Let's find the pressure at which the lattice parameter a of Sb2Te3 (C2/m) hits 15.0379 Å, within 0.0100 Å. We use VASP with PBE+D3(BJ) for each run. The settings we can run are 0, 0.5, 1, 1.5 and 2 GPa, and those are the only ones available to us.

At 2 GPa, our first calculation comes out at 14.9412 Å. The result is too low. It helps to recall that pressure usually shortens the lattice parameters. Following that, we try 1 GPa, which gives 15.0372 Å. This is close enough to 15.0379 Å, and we can stop after two runs.